Calculations with PET-MAD-S 1.6, run in UPET 0.3.1, are used to find the biaxial strain in the (100) plane that gives Ba2TiSnO6 (P4/mmm) a density of 6.847 g/cm³ within 0.010 g/cm³. Runs may be made at -2.4, -1.6, -0.8 and 0 %. No other settings are possible.

The initial run at 0 % gives a value of 6.632 g/cm³.

The value obtained is too low. Physically, stretching a crystal usually lowers its density. The search accordingly proceeds to −0.8 %, with a result of 6.706 g/cm³.

By a linear estimate from the last two runs, the target lies near −2.32 %. The closest available setting, −2.4 %, gives 6.850 g/cm³.

Since this is within the tolerance, the search is closed, having taken three runs in total.

All runs described above are listed below in the order in which they were made.

```json
[
  {"strain (%)": 0, "density (g/cm³)": 6.632},
  {"strain (%)": -0.8, "density (g/cm³)": 6.706},
  {"strain (%)": -2.4, "density (g/cm³)": 6.850}
]
```